Finding the pressure that gives Al3Cu4Ru3 (Pm) its target lattice parameter b

At which pressure does the lattice parameter b of Al3Cu4Ru3 (Pm) hit 4.06 Å, within 0.01 Å? We find out by running r2SCAN calculations in VASP 6.6.1. Keep in mind that the calculations can only be done at 0, 2.5, 5 and 10 GPa.

The first run, at 0 GPa, gives 4.15 Å. So far the result is too high. We know that pressure usually shortens the lattice parameters, so that points to 2.5 GPa as the next setting. It gives 4.13 Å.

From the last two runs, a linear estimate lands at about 11.2 GPa. The closest setting we can use is 10 GPa. Result: 4.07 Å. That is inside the tolerance, so the search stops here after three runs.